## Density among crystals of space group Cmcm

Calculations with LAK in VASP, done one candidate at a time, are used to find which of 11 crystals of space group Cmcm has a density of 6.06 g/cm³ within 0.20 g/cm³.

Each candidate's mean atomic mass, known beforehand, is given in the following table.

| candidate | mean atomic mass (u) |
|---|---|
| Zr3AlN | 62.9 |
| BiPS4 | 61.4 |
| CsPbI3 | 144.2 |
| WSiGe | 94.9 |
| TiSi2 | 34.7 |
| MoB | 53.4 |
| Li4SiO4 | 13.3 |
| CaIrO3 | 56.1 |
| MgTi2O5 | 25.0 |
| BiPSe4 | 92.6 |
| MgSiO3 | 20.1 |

Within crystals of space group Cmcm, earlier results link a higher mean atomic mass to a higher density in most cases, which guides the choice of candidates. The search opens with MoB, whose density comes out as 8.38 g/cm³. Too high a value calls for a lower mean atomic mass. The candidate Li4SiO4, with 13.3 u, is calculated next and gives 2.45 g/cm³. Linear estimate: a mean atomic mass near 37.7 u. The closest remaining candidate is TiSi2, at 34.7 u, with a result of 4.03 g/cm³. Results so far, together with the search rule, put the mean atomic mass of the sought crystal between 34.7 u and 53.4 u. Among the untried candidates, none lies in this range, so the search stops here after three runs. The closest value, 4.03 g/cm³, was that of TiSi2.